Worked example: choosing from point defects in crystals that contain vanadium by substitution energy

Worked exercise: from a list of 11 point defects in crystals that contain vanadium, identify one with a substitution energy of 2.8 eV, give or take 0.1 eV. The calculations use PBEsol in the unnamed code and are done one by one.

The table below gives the distance to the site's neighbours of each candidate, taken from earlier calculations.

| candidate | crystal structure | defect | mean distance to neighbours (Å) |
|---|---|---|---|
| CaV2O6 | C2/m | S-doped, cell of 54 atoms | 2.06 |
| HfTi2VO8 | Cmm2 | Cr-doped, cell of 24 atoms | 1.96 |
| VW2Si3Ge3 | Cm | As-doped, cell of 27 atoms | 2.66 |
| V5S4 | I4/m | N-doped, cell of 27 atoms | 2.14 |
| Nb4VSe8 | P6_3/mmc | S-doped, cell of 26 atoms | 2.44 |
| VPt3 | Cu3Au type | Ti-doped, cell of 32 atoms | 2.74 |
| NbVC2 | P-6m2 | B-doped, cell of 36 atoms | 2.20 |
| TiV3O8 | C2/m | Bi-doped, cell of 36 atoms | 2.25 |
| VRh | P4/mmm | Mn-doped, cell of 32 atoms | 2.59 |
| VAl2Fe4W | P4/mmm | Zn-doped, cell of 32 atoms | 2.53 |
| TiV3Al2C2 | P3m1 | Cd-doped, cell of 32 atoms | 2.85 |

Among point defects in crystals that contain vanadium, a larger distance to the site's neighbours has mostly gone with a lower substitution energy in earlier results, and this guides which candidate to try. Take B-doped NbVC2 first. Its calculated substitution energy is 0.0 eV. The result is below the target. The next candidate should have a smaller distance to the site's neighbours, and Cr-doped HfTi2VO8, at 1.96 Å, gives 3.1 eV. From a linear estimate, a distance to the site's neighbours of about 1.98 Å should hit the target. Of the remaining crystals, S-doped CaV2O6 is closest at 2.06 Å, and its result is 2.8 eV. This is the crystal we were looking for, so the search ends here.